The task is to find the share of As replaced by P at which AlAsO4 (I-4) has a volume per atom of 16.752 Å³, within 0.050 Å³. The runs use PBE in Quantum ESPRESSO. At settings other than 0, 25, 50, 75 and 100 %, no runs are possible.

The first run, at 0 %, gives 17.013 Å³. At the outermost setting the value was already too high. The remaining settings therefore all lie on one side, and 25 % comes next, giving 16.732 Å³. Since this lies within the tolerance of the target value, no further runs are needed.